13 films that contain gallium. Looking for an ionisation energy of 8.8 eV (within 0.1 eV). One calculation per candidate, PBE0@PBE in GPAW. Structures were relaxed beforehand with a different method, PBE. The table lists the band gap for each candidate. These values come from earlier calculations.

| candidate | crystal structure | film | band gap (eV) |
|---|---|---|---|
| Al2Ga2InAs5(010) | Cm | 4.1 Å | 3.09 |
| AlGaInP3(11-20) | P3m1 | 6.0 Å | 1.97 |
| Ga4TeSe5(010) | – | 12 Å, Te at the surface | 2.69 |
| AlGa2As3(010) | Imm2 | 12.2 Å | 2.28 |
| AlGaIn2N4(11-20) | P3m1 | 8.4 Å | 2.46 |
| Ga5Sb3P2(110) | – | 11 Å, P at the surface | 1.30 |
| AgGaS2(110) | I-42d | 4.1 Å | 4.28 |
| Na2LiGaAs2(110) | Cmce | 4.6 Å | 2.10 |
| Ga2O3(100) | C2/m | 18.2 Å | 4.41 |
| Al2GaP3(010) | Imm2 | 5.8 Å | 1.88 |
| GaInN2(110) | I-42d | 5.1 Å | 2.18 |
| Al4GaAs2P3(100) | Imm2 | 7.9 Å | 2.66 |
| GaSb(110) | – | 11 Å, Sb at the surface | 1.64 |

We pick using a trend seen before in films that contain gallium. Those with a larger band gap mostly have a higher ionisation energy. The trend is not assumed beyond films that contain gallium. Began with AlGa2As3(010), which gives 5.8 eV. This is below the target, so a crystal with a larger band gap is next: Ga2O3(100), with 4.41 eV. It gives 8.8 eV. Result for Ga2O3(100) is 8.8 eV, close enough to 8.8 eV. Search ends after two runs.